# Choosing among crystals of space group Pnma to match a set density

We want to find, among 12 crystals of space group Pnma, one with a density of 8.4 g/cm³, give or take 0.3 g/cm³. Candidates are calculated one after another with PBEsol in GPAW. For every candidate, the mean atomic mass is known in advance and is listed below.

```json
[
  {"candidate": "ZrGa", "mean atomic mass (u)": 80},
  {"candidate": "TiPtSi", "mean atomic mass (u)": 90},
  {"candidate": "FeP", "mean atomic mass (u)": 43},
  {"candidate": "HfIn", "mean atomic mass (u)": 147},
  {"candidate": "CdTiO3", "mean atomic mass (u)": 42},
  {"candidate": "Ca3AsN", "mean atomic mass (u)": 42},
  {"candidate": "YAlO3", "mean atomic mass (u)": 33},
  {"candidate": "SrInPb", "mean atomic mass (u)": 137},
  {"candidate": "Na3LiGe4", "mean atomic mass (u)": 46},
  {"candidate": "MnAs", "mean atomic mass (u)": 65},
  {"candidate": "HfSnS3", "mean atomic mass (u)": 79},
  {"candidate": "Pt2Ge3", "mean atomic mass (u)": 122}
]
```

Previous results for crystals of space group Pnma point to a trend: a higher mean atomic mass mostly comes with a higher density. The search follows this trend. Starting with YAlO3, the result is 5.4 g/cm³. Too low, then, so we look for a higher mean atomic mass and pick HfSnS3 (79 u). The result is 5.7 g/cm³. The result is too low. Choosing a higher mean atomic mass, we take Pt2Ge3, whose mean atomic mass is 122 u, and get 11.7 g/cm³. The last two results, taken on a straight line, reach the target at a mean atomic mass of approximately 98 u. The candidate closest to this value is TiPtSi (90 u), for which the result is 10.3 g/cm³. Since the value is too high, a crystal with a lower mean atomic mass comes next. That is ZrGa, at 80 u, and it yields 7.1 g/cm³. We have stopped the search here. The closest value we found was 7.1 g/cm³, for ZrGa, whereas the results to date and the guiding rule put the mean atomic mass of the wanted crystal between 80 u and 90 u. None of the candidates not yet tried lies within that window.